**Search of crystals of space group Amm2 for a target effective electron mass**

Candidates: 9 crystals of space group Amm2. The effective electron mass of each is calculated in turn with PBE+U in SIESTA 5.4.2 until one reaches 0.33 mₑ within 0.01 mₑ. Candidate minimum direct gaps from earlier calculations are tabulated below.

| candidate | minimum direct gap (eV) |
|---|---|
| Zr2HfPb3O9 | 2.780 |
| ZrTiPb2O6 | 2.330 |
| Ba2TiSnO6 | 1.847 |
| TiSnPb2O6 | 1.656 |
| Ba2ZrTiO6 | 2.936 |
| HfTiPb2O6 | 2.371 |
| Zr2TiPb3O9 | 2.716 |
| Zr2SnPb3O9 | 2.767 |
| BaSrZr2O6 | 3.359 |

Within crystals of space group Amm2, earlier results link a larger minimum direct gap to a larger effective electron mass in most cases. The selection relies on this. ZrTiPb2O6 is calculated first. Its effective electron mass is 0.31 mₑ. Since the value falls short of the target, HfTiPb2O6 is chosen next for its larger minimum direct gap of 2.371 eV. Result: 0.30 mₑ. Contrary to expectation, the result for HfTiPb2O6 moved away from the target. This shows that the minimum direct gap does not account for everything. The search continues from here. To raise the value, a crystal with a larger minimum direct gap is taken: Zr2TiPb3O9, at 2.716 eV. Its result is 0.33 mₑ. The target of 0.33 mₑ is met by this crystal, and the search stops here.